This search looked for an elastic constant C13 of 168 GPa, within 5 GPa, among 12 crystals of space group R3m that contain nitrogen. The elastic constant C13 was computed candidate by candidate with PET-MAD-S 1.6 in UPET. Values of formation energy for all candidates were available from earlier calculations and are tabulated below.

| candidate | formation energy (eV/atom) |
|---|---|
| HgSnN2 | 0.6481 |
| Sc3AlInN5 | -1.5633 |
| ZrHf2Ti2N5 | -1.9297 |
| Al2GaIn2N5 | -0.7272 |
| Y2ScInN4 | -1.5192 |
| Ba2AuN | -0.6950 |
| Hf4TiC2N3 | -1.6310 |
| GaInSbN | 0.0180 |
| CdSnN2 | 0.2489 |
| In4AsP2N | -0.1673 |
| Ti4TaC2N3 | -1.5181 |
| ZrTi2Ta2N5 | -1.5811 |

For crystals of space group R3m that contain nitrogen, earlier results indicated that the elastic constant C13 was mostly lower when the formation energy was higher. Candidates were picked on that basis.

1. For Sc3AlInN5, the first candidate, the result was 92 GPa.
2. The result lay below the target. The next candidate, ZrHf2Ti2N5, had a lower formation energy (-1.9297 eV/atom) and gave 167 GPa.

This was the crystal sought, and the search for 168 GPa ended after two runs.